We look for a crystal among 14 crystals that contain germanium whose minimum direct gap is 4.134 eV, to within 0.200 eV. Candidates are calculated one by one with HSEsol in the unnamed plane-wave code. Before these calculations, all structures had been relaxed with PBE.

Each candidate's mean atomic mass is known in advance and appears in the table below.

| candidate | structure | mean atomic mass (u) |
|---|---|---|
| ZrGeO4 | P4/mmm | 38 |
| Ga4GeS8 | C2/m | 47 |
| ZrGeO4 | Cmmm | 38 |
| Zr2HfGeO8 | Pmm2 | 47 |
| MgGeO3 | R-3 | 29 |
| SiGeO4 | P-42_1m | 27 |
| ZnCdGeO4 | Pmma | 45 |
| Si3Ge3N8 | P-6 | 30 |
| Si2GeSnO8 | Cmmm | 31 |
| SiGe3 | R-3m | 61 |
| Zr2SiGeO8 | Cmm2 | 34 |
| SiGe | zinc blende | 50 |
| Zr2HfGeS8 | Pmm2 | 58 |
| SiGe3 | P2/m | 61 |

Among crystals that contain germanium, a higher mean atomic mass has mostly gone with a smaller minimum direct gap in earlier results. We use this to pick the next candidate.

1. The first candidate is SiGe3 (R-3m), whose minimum direct gap comes out at 0.942 eV.
2. Since the value falls short of the target, ZrGeO4 (P4/mmm) was taken next because of its lower mean atomic mass of 38 u. The result is 0.360 eV.
3. The rule of thumb fails for ZrGeO4 (P4/mmm), whose result lies further from the target. So the mean atomic mass is not the only thing that counts. We continue the search. Since the value falls short of the target, SiGeO4 was taken next because of its lower mean atomic mass of 27 u. The result is 4.547 eV.
4. A straight line through the last two results puts the target at a mean atomic mass of about 28 u. Of the remaining candidates, MgGeO3 comes nearest (29 u), and it gives 5.469 eV.
5. With MgGeO3 the value moved the wrong way, despite its mean atomic mass. Other factors matter too, and the search goes on. Since the result exceeds the target, the next choice is Zr2SiGeO8, whose mean atomic mass of 34 u is higher. It yields 4.068 eV.

That matches the target of 4.134 eV, so this crystal is the one sought.